### Setting the volume per atom of NiPtGe2 (Pmc2_1) by means of biaxial strain in the (001) plane

This section looks for the biaxial strain in the (001) plane that gives NiPtGe2 (Pmc2_1) a volume per atom of 15.144 Å³, within 0.030 Å³. All runs use PBE in VASP. Calculations are available only at -2.4, -1.2, 0, +1.2 and +2.4 %.

The search starts at +1.2 %. The result is 15.483 Å³. A result that is too high calls for a change of setting. The change is chosen because stretching a crystal usually gives it more volume. -1.2 % is taken next. It yields 15.156 Å³. The result matches the target of 15.144 Å³ within the tolerance. No further run is needed.